At which biaxial strain in the (001) plane does the maximum atomic spin moment of FeNi5Pt2 (P4/mmm) reach 2.88 μB, within 0.01 μB? We answer this with LDA calculations in SIESTA. The atomic positions and cells had been relaxed with PBEsol before these runs. Only a fixed set of settings can be used. These are -1.5, -0.75, 0, +0.75 and +1.5 %.

At 0 %, the first run gives 2.86 μB. This lies below the target. A second run at +1.5 % shows the direction. It gives 2.90 μB.

By a straight line through the last two runs, the target lies near +0.75 %. The nearest setting is +0.75 %. It yields 2.88 μB. The value matches 2.88 μB within the tolerance, and no further run is needed.